Volume per atom of Si3GeO8 (Pmmm) versus strain along [001] under uniaxial stress: search for a target value

The aim is to find the strain along [001] under uniaxial stress at which the volume per atom of Si3GeO8 (Pmmm) reaches 8.21 Å³, within 0.01 Å³. Calculations with PBEsol in VASP are used. Results can be obtained for -1.5, -1, -0.5 and 0 %, but not for intermediate or other settings.

The run at 0 % comes first and gives 8.25 Å³. Because stretching a crystal usually gives it more volume, a value that is too high points to the next setting, -0.5 %. It gives 8.22 Å³. The result is within tolerance, which ends the search after two runs.